For TaP (I4_1md), we search for the strain along [110] under uniaxial stress that brings the volume per atom to 15.60 Å³ within 0.01 Å³. Each run is an HSE06 calculation in the unnamed code. For this question the available settings are -0.8, 0, +0.8 and +1.6 %. Intermediate values cannot be run.

At +1.6 %, the first calculation gives 15.73 Å³. The result so far is too high, and stretching a crystal usually gives it more volume. On that basis the search continues with +0.8 %, which returns 15.66 Å³. Following a straight line through the last two runs leads to roughly +0.11 %. The closest available setting, 0 %, yields 15.59 Å³. The result lies within the tolerance, which completes the search after three runs.